The aim was to find the biaxial strain in the (001) plane at which the density of ZrHfO4 (P-4m2) reached 7.87 g/cm³, within 0.01 g/cm³. This was done with SevenNet-0 calculations in SevenNet. The calculations were restricted to the settings 0, +0.5, +1 and +1.5 %, and no other values were accessible.

The first value obtained, at 0 %, was 8.04 g/cm³.

The result up to this point had been too high. As stretching a crystal usually lowers its density, +0.5 % lay on the side that should correct this, and it gave 7.97 g/cm³.

A straight line through the last two runs reached the target at about +1.21 %. The nearest available setting was +1 %, which gave 7.91 g/cm³.

A linear estimate from the last two runs put the target at about +1.33 %, so the next run was made at the nearest available setting, +1.5 %. It gave 7.85 g/cm³.

Although the target of 7.87 g/cm³ fell between the results for the neighbouring settings +1 % and +1.5 %, both missed it by more than the tolerance. The best of them was +1.5 %, which gave 7.85 g/cm³. A linear estimate put the target at about +1.33 %.